## Search over strain along [100] under uniaxial stress for a wanted uniaxial stress of LaBrCl2 (Pm)

The question was at which strain along [100] under uniaxial stress the uniaxial stress of LaBrCl2 (Pm) reaches -1.1 GPa, within 0.1 GPa. It was answered by calculations with PBEsol in Quantum ESPRESSO 7.5. Runs can only be carried out at the following settings: -3, -1.5, +1.5 and +3 %.

A first run was made at +1.5 % and gave 0.5 GPa. So far the value is too high. The next setting, -1.5 %, was picked on the side indicated by the fact that more stretching needs more tensile stress, and it gave -0.5 GPa. A straight line through the last two results gives about -3.3 % for the target. The nearest available setting is -3 %, which gave -1.1 GPa. The search was finished after three runs: at -3 %, -1.1 GPa was obtained, which meets the target of -1.1 GPa.